### Finding the thickness of a film with (100) faces that gives Sc4AlN5 (C2/m) a target mean nearest-neighbour distance

Which thickness of a film with (100) faces gives Sc4AlN5 (C2/m) a mean nearest-neighbour distance of 2.11 Å, within 0.01 Å? We address this with r2SCAN calculations in the unnamed plane-wave code. Calculations are available only at 4.5, 9, 13.5 and 18 Å.

The first run, at 4.5 Å, gives 1.96 Å. Starting from the end of the range gives a value that falls short of the target. All remaining settings lie on one side. The next choice is 13.5 Å, giving 2.08 Å.

The direction is correct and the distance is not yet sufficient. A run at 18 Å returns 2.11 Å. With this result inside the tolerance, the search stops.